### Tuning the volume per atom of CrFeNiPt (Pmm2) by biaxial strain in the (100) plane

The question is which biaxial strain in the (100) plane brings the volume per atom of CrFeNiPt (Pmm2) to 12.739 Å³, within 0.020 Å³. Each run uses MACE-MPA-0 in MACE. Available settings for runs: -0.75, 0, +0.75 and +1.5 %, and none in between.

At +1.5 %, the result is 13.126 Å³. So far the result is too high, and stretching a crystal usually gives it more volume. The search therefore moves to 0 %: 12.859 Å³. On a straight line through the last two points, the target lies at about -0.67 %. A run at the nearest setting, -0.75 %, gives 12.737 Å³. That meets the target: at -0.75 %, the result is 12.737 Å³, against 12.739 Å³, after three runs.